The task is to find the biaxial strain in the (001) plane at which ErZnPb (half-Heusler) has an in-plane stress of 1.5 GPa, within 0.3 GPa. I use PBEsol calculations in VASP for it. I can run the calculations at -3, -1.5, +1.5 and +3 % and at no other settings.

At +3 %, the first run comes out at 2.6 GPa.

The value so far is too high. Since more stretching needs more tensile stress, I move to -1.5 %, which gives -1.7 GPa.

From the last two runs, a linear estimate gives about +1.8 %. The nearest available setting is +1.5 %, and there I get 1.4 GPa.

It falls within the tolerance, which ends the search after three runs.